To find a crystal among 14 crystals of the CsCl type with a heat capacity at 300 K of 24.60 J/(K·mol of atoms) to within 0.10 J/(K·mol of atoms), sequential PBEsol calculations were carried out in Quantum ESPRESSO.

Values of the volume per atom from earlier calculations were available for all candidates and are given below.

```
candidate	volume per atom (Å³)
ReW	15.15
ScPd	17.37
CaCd	26.78
TaNb	17.56
LiHg	17.34
MgRh	14.68
InRh	16.16
NbW	16.44
MgTl	23.75
TiOs	14.34
YCd	25.00
CuPd	12.98
LiTl	19.88
AlNi	11.72
```

For crystals of the CsCl type, earlier results indicated that the heat capacity at 300 K was mostly higher when the volume per atom was larger. The choice of candidates followed this trend. For TaNb, calculated first, the heat capacity at 300 K came out as 25.22 J/(K·mol of atoms). As the result was too high, TiOs followed, with a smaller volume per atom of 14.34 Å³. It gave 23.00 J/(K·mol of atoms). The last two results, joined by a straight line, pointed to a volume per atom of about 16.66 Å³. Among those left, NbW was closest at 16.44 Å³, and it gave 24.01 J/(K·mol of atoms). A linear estimate based on the last two results gave a volume per atom of about 17.67 Å³. The candidate ScPd, with 17.37 Å³, was closest and resulted in 24.99 J/(K·mol of atoms). A linear estimate from the last two results indicated a volume per atom of about 17.00 Å³. The nearest remaining candidate, LiHg (17.34 Å³), yielded 24.60 J/(K·mol of atoms). This crystal was therefore identified as the one sought, and the search ended after five runs.